The strain normal to the plane of Ti3TaSi4 (Pmmm) as a function of biaxial strain in the (100) plane

At which biaxial strain in the (100) plane does the strain normal to the plane of Ti3TaSi4 (Pmmm) reach -2.46 %, within 0.30 %? This is answered by calculations with MACE-MPA-0 in MACE. The admissible settings are -2.4, -1.2, +1.2 and +2.4 %, and no values between them are computed.

The first run, at -2.4 %, gives 3.08 %. The value so far is too high. Since a crystal that is stretched in a plane usually gets thinner across it, the next setting is +1.2 %, which gives -1.22 %.

A straight line through the last two runs reaches the target at about +2.2 %. The nearest available setting is +2.4 %, which gives -2.38 %. The target is reached within the tolerance after three runs, and the search ends here.